We look for a crystal with a substitution energy of 6.0 eV, give or take 0.3 eV, among 11 phosphorus-doped crystals. The substitution energy is computed for one candidate after another, with HSE06 in the unnamed plane-wave code. We already have the change in volume per atom for all candidates from earlier calculations. Here they are:

| candidate | crystal structure | defect | change in volume (%) |
|---|---|---|---|
| Ca2Ga2O5 | Ima2 | P-doped, cell of 36 atoms | 6.94 |
| BaGeB2O6 | R-3 | P-doped, cell of 40 atoms | 3.92 |
| YB4 | P4/mbm | P-doped, cell of 40 atoms | 2.49 |
| LuVO4 | I4_1/amd | P-doped, cell of 36 atoms | 3.49 |
| Ti5Se4 | I4/m | P-doped, cell of 27 atoms | -0.21 |
| Hf5Te4 | I4/m | P-doped, cell of 27 atoms | -1.14 |
| BaWO4 | I4_1/a | P-doped, cell of 24 atoms | 5.71 |
| Ba3ZnN2O | P4/mmm | P-doped, cell of 28 atoms | 4.29 |
| Nb3Se4 | P6_3/m | P-doped, cell of 42 atoms | -1.11 |
| Zr3InN2 | P6_3/mmc | P-doped, cell of 36 atoms | 2.58 |
| Cd5S4O | I-4m2 | P-doped, cell of 30 atoms | 0.34 |

For phosphorus-doped crystals, earlier calculations suggest that the change in volume per atom and the substitution energy tend to rise together: a larger change in volume per atom mostly means a higher substitution energy. That guides which candidate to try. The first candidate is P-doped Hf5Te4, and its substitution energy comes out as -0.4 eV. Below the target. P-doped Ba3ZnN2O has a larger change in volume per atom, 4.29 %, and gives -0.8 eV. The result for P-doped Ba3ZnN2O moved away from the target, against the rule of thumb, so the change in volume per atom is clearly not all that counts. We carry on with the search. Since the value is below the target, P-doped Ca2Ga2O5 is chosen for its larger change in volume per atom (6.94 %). Result: 6.9 eV. Following a straight line through the two latest results, we aim for a change in volume per atom of about 6.63 %. That points to P-doped BaWO4 (5.71 %), which gives 6.0 eV. That fits the target of 6.0 eV, so this crystal is the answer.